The formation energy of crystals of space group P4mm that contain tellurium and the search for a target value

Among 11 crystals of space group P4mm that contain tellurium, we look for one whose formation energy comes to −0.553 eV/atom, with a tolerance of 0.050 eV/atom. We compute the formation energy candidate by candidate, using PET-OMat-S in UPET 0.3.1. Earlier calculations give the mean nearest-neighbour distance of each candidate, as listed below.

<table>
<tr><th>candidate</th><th>mean nearest-neighbour distance (Å)</th></tr>
<tr><td>Ba2Sr2TeSe3</td><td>3.227</td></tr>
<tr><td>ScNbGe2Te2</td><td>2.839</td></tr>
<tr><td>Cu3Te2</td><td>2.645</td></tr>
<tr><td>Cu3TeSe</td><td>2.513</td></tr>
<tr><td>ScTaGe2Te2</td><td>2.840</td></tr>
<tr><td>LaCeSb2Te2</td><td>3.199</td></tr>
<tr><td>SrHfSb2Te2</td><td>3.086</td></tr>
<tr><td>NaGaTeSe</td><td>3.036</td></tr>
<tr><td>GaAgTeSe</td><td>2.891</td></tr>
<tr><td>LaSmSb2Te2</td><td>3.186</td></tr>
<tr><td>ScGe2SbTe2</td><td>2.954</td></tr>
</table>

Among crystals of space group P4mm that contain tellurium, a larger mean nearest-neighbour distance mostly goes with a lower formation energy, according to earlier results. This guides which candidate I pick next.

Our first calculation treats Ba2Sr2TeSe3 and gives a formation energy of −1.939 eV/atom.

To raise the result, we look for a crystal with a smaller mean nearest-neighbour distance. Cu3Te2, at 2.645 Å, gives −0.045 eV/atom.

We fit a straight line to the last two results and obtain a mean nearest-neighbour distance of about 2.801 Å for the target. The closest remaining candidate, ScNbGe2Te2 with 2.839 Å, gives −0.590 eV/atom.

The result falls within the tolerance, so this is the crystal the search is after.